**How to search crystals that contain lanthanum for a target mean nearest-neighbour distance**

We have 15 crystals that contain lanthanum, and we want to find one with a mean nearest-neighbour distance of 2.765 Å, within 0.030 Å. The mean nearest-neighbour distance is calculated with LDA in VASP, one candidate at a time. For each candidate, the mean atomic mass is already available. The table below lists it.

```
candidate           mean atomic mass (u)
La2TiMnO6 (Fm-3m)                     48
Sr3LaSi8 (C222)                       52
LaClO (P4/nmm)                        63
LaAgSb2 (P4/nmm)                     123
LaGe2 (P6/mmm)                        95
NaLaZr2O6 (Fm-3m)                     44
LaZn3As2P (P-6m2)                     74
LaYSe2 (P4/mmm)                       96
LaGa3Cu (I-4m2)                       82
LaEuGe4 (P6/mmm)                      97
LaAl2BiO6 (I-42m)                     50
CaLa2HfO6 (P2_1/c)                    59
LaYO3 (R-3c)                          55
LaCo5 (Cccm)                          72
LaNiSi (I4_1md)                       75
```

Earlier results for crystals that contain lanthanum show that those with a higher mean atomic mass mostly have a larger mean nearest-neighbour distance as well. We can use this to guide our choice among the candidates.

We start with NaLaZr2O6, whose mean nearest-neighbour distance comes out as 2.207 Å. Too low, so next comes LaGa3Cu with a higher mean atomic mass of 82 u, giving 2.622 Å. Joining the last two results with a straight line points to a mean atomic mass near 95 u. We choose LaGe2, whose mean atomic mass of 95 u is closest, and get 2.764 Å. That is within the tolerance, which means we have found the crystal we wanted.